Search among crystals that contain titanium for a given formation energy

The search is for a crystal among 13 crystals that contain titanium whose formation energy is -0.545 eV/atom within 0.100 eV/atom. Calculations with PBE in CP2K 2026.2 are done for one candidate at a time. From earlier calculations, volume per atom is available for every candidate and is given in the table below.

```
candidate	structure	volume per atom (Å³)
BaCaTi2O6	R3m	12.85
HfTiW2N4O4	Cm	13.36
Ti3W	R-3m	16.55
TiAlMo	P3m1	16.27
TiNb3	P2/m	17.86
Zr2HfTiO8	P1	11.53
Ti2TaVSi4Ge4	C222	14.92
LaTiGe3	P6_3/mmc	20.98
TiVMo	Imma	16.08
Ti2SiN	R-3m	12.68
Ti2TaNi3Ge3	Amm2	14.23
NaLaTi2O6	P4/mmm	11.93
Ti2RuSeS2	C2	15.73
```

The choice was guided by a trend seen in earlier results for crystals that contain titanium: a larger volume per atom mostly comes with a higher formation energy.

1. Starting with TiNb3, a value of 0.006 eV/atom is found.
2. To bring the result down, Ti3W was tried, having a smaller volume per atom of 16.55 Å³. It gives 0.054 eV/atom.
3. The rule of thumb fails for Ti3W, whose result is further from the target. This shows that volume per atom is not the whole story, and the search continues. To bring the result down, Ti2TaVSi4Ge4 was tried, having a smaller volume per atom of 14.92 Å³. It gives -0.357 eV/atom.
4. The linear estimate based on the last two points gives a volume per atom of about 14.17 Å³. Among the candidates not yet calculated, Ti2TaNi3Ge3 is closest at 14.23 Å³. It gives -0.539 eV/atom.

With the target of -0.545 eV/atom matched within tolerance, the search ends at this crystal after four runs.